The aim is to find which of 10 crystals of two elements has a density of 4.515 g/cm³, within 0.200 g/cm³. The density is calculated with PBE+U in VASP, one candidate at a time.

Each candidate's mean atomic mass is known beforehand and appears in the following table.

```
candidate    structure  mean atomic mass (u)
CdS        zinc blende                    72
CaF2            rutile                    26
Ta2O5             C2/m                    63
GeO2            P6_222                    35
MgSe       zinc blende                    52
HgSe       zinc blende                   140
CuSe          P4_2/mmc                    71
WO3               Cmcm                    58
GdS          rock salt                    95
FeF3         ReO3 type                    28
```

For crystals of two elements, earlier results show a general trend: where the mean atomic mass is higher, the density is mostly higher. This trend guides the choice.

The first calculation is made for HgSe and yields 7.529 g/cm³. Because the last result is too high, the search moves to a crystal with a lower mean atomic mass, namely CdS (72 u). The result is 4.596 g/cm³. That result is within the tolerance, so this is the crystal that was sought.